This part of the data set asks at which pressure the lattice parameter c of BeTe (NiAs type) reaches 5.678 Å, within 0.020 Å. The answer comes from calculations with WC in GPAW. Within this data set, results can only be looked up at 0, 5, 10 and 20 GPa.

The first setting tried is 0 GPa, and the result is 5.995 Å. The value so far is too high. Since pressure usually shortens the lattice parameters, the next run uses 5 GPa, which gives 5.888 Å.

A linear estimate from the last two runs gives about 14.8 GPa. The next run is therefore at 10 GPa, the nearest available setting, and the result is 5.805 Å. The last two runs define a straight line that meets the target at about 17.7 GPa. The nearest setting available is 20 GPa, where the calculation gives 5.682 Å. This is within the tolerance, and the search ends after four runs.